The question here is at which biaxial strain in the (100) plane the in-plane stress of NiPtSi2 (Pmn2_1) reaches -3.628 GPa, within 0.300 GPa. Calculations with PBE in the unnamed code are used to answer it. Only the settings -1.6, -0.8, +0.8 and +1.6 % were available for the runs.

At -0.8 %, the first run yields -1.769 GPa.
It is known that more stretching needs more tensile stress. With the present value too high, the next run therefore uses -1.6 %, which yields -3.661 GPa.
The tolerance is satisfied at this point, which concludes the search.
Between the runs, interpolation places exactly -3.628 GPa at about -1.586 %.